Looking through zinc-doped crystals for a crystal of the right maximum gap near the Fermi level

Out of 10 zinc-doped crystals, which one has a maximum gap near the Fermi level of 3.89 eV, to within 0.10 eV? I calculated the candidates one by one with r2SCAN in the unnamed plane-wave code. The distance to the site's neighbours values below come from earlier calculations, one for each candidate.

```
candidate  crystal structure                             defect  mean distance to neighbours (Å)
Ga3InS6                   R3         Zn-doped, cell of 40 atoms                             2.55
Li2ScInO4              I-4m2         Zn-doped, cell of 32 atoms                             2.12
ScGaCu2O4              P-3m1         Zn-doped, cell of 32 atoms                             2.12
AlAgS2                  P3m1         Zn-doped, cell of 36 atoms                             2.43
AlAg2BS4                 I-4         Zn-doped, cell of 40 atoms                             2.29
Al2O3                   C2/m         Zn-doped, cell of 40 atoms                             1.90
AlIn3Se4                   –  Zn-doped, sheet, cell of 24 atoms                             2.52
MgIn4HgS8              F-43m         Zn-doped, cell of 56 atoms                             2.38
Ba2TaAlO6              Fm-3m         Zn-doped, cell of 40 atoms                             2.06
GaSb             zinc blende         Zn-doped, cell of 32 atoms                             2.62
```

For zinc-doped crystals, earlier results show that those with a larger distance to the site's neighbours mostly have a smaller maximum gap near the Fermi level. That helps decide which candidate to try next.

1. I started with Zn-doped GaSb, whose maximum gap near the Fermi level comes out as 0.47 eV.
2. That falls short, so the next candidate is Zn-doped Ba2TaAlO6, with a smaller distance to the site's neighbours of 2.06 Å. Its result is 3.90 eV.

That is within tolerance, so this crystal is the answer to the search.